# Selecting from films with (11-20) faces by surface energy

The task is to find, among 9 films with (11-20) faces, one whose surface energy is 0.541 J/m² within 0.010 J/m². Calculations use PET-OMat-S+D3(BJ) in UPET, one crystal at a time.

Candidates and their mean nearest-neighbour distance, known from earlier calculations:

```
candidate           crystal structure   film  mean nearest-neighbour distance (Å)
ZnHgO2(11-20)                    P3m1  5.0 Å                               1.9379
LiInTe2(11-20)                   P3m1  6.9 Å                               2.7104
ZnCd3Te2Se2(11-20)               P3m1  6.7 Å                               2.6179
In4SbAs3(11-20)                  P3m1  6.7 Å                               2.6747
In3SbP2(11-20)                   P3m1  4.4 Å                               2.5690
Zn3CdSe2S2(11-20)                P3m1  6.0 Å                               2.3716
AlGa2In2P5(11-20)                 R3m  8.0 Å                               2.3977
MgZn2Cd2Te5(11-20)                R3m  8.9 Å                               2.6846
AlIn3P4(11-20)                   P3m1  4.1 Å                               2.4366
```

Earlier results for films with (11-20) faces show that those with a larger mean nearest-neighbour distance mostly have a lower surface energy. This guides the choice here.

First: LiInTe2(11-20), with a surface energy of 0.385 J/m².

To bring the value up, AlIn3P4(11-20) follows, whose mean nearest-neighbour distance of 2.4366 Å is smaller. Result: 0.698 J/m².

A straight line through the last two results puts the target at a mean nearest-neighbour distance of about 2.5739 Å. Of those left, In3SbP2(11-20) comes nearest (2.5690 Å) and gives 0.539 J/m².

This is the crystal that was sought, and the search ends.